## The biaxial strain in the (001) plane at which Si5GeC4 (I-4) reaches a given volume per atom

To find the biaxial strain in the (001) plane at which Si5GeC4 (I-4) has a volume per atom of 12.31 Å³ (within 0.02 Å³), calculations were run with PBE using the unnamed plane-wave code. Calculations exist at -1, -0.5, 0, +0.5 and +1 %. Settings in between were not run.

The first run, at 0 %, gives 12.23 Å³. We know that stretching a crystal usually gives it more volume. With the value so far too low, the next run is placed at +0.5 %. It gives 12.31 Å³. The result is within the tolerance, so the search stops here.